**La2MoSbSe2 (P-4m2): the pressure required for a given volume per atom**

Calculations with PBE in VASP were used to find the pressure at which La2MoSbSe2 (P-4m2) has a volume per atom of 25.50 Å³, within 0.05 Å³. No runs can be made at settings other than 0, 1, 2 and 3 GPa.

The first run, at 0 GPa, gave 26.55 Å³. Because the result so far was too high and pressure lowers the volume per atom, 1 GPa was chosen next. It gave 26.18 Å³.

A linear estimate from the last two runs puts the target at about 2.8 GPa, so the nearest setting available, 3 GPa, was used next. It gave 25.51 Å³. This agrees with the target of 25.50 Å³ within the tolerance. In total, three runs were made.

Below, each of the runs is listed in the order in which it was done.

```
pressure (GPa),volume per atom (Å³)
0,26.55
1,26.18
3,25.51
```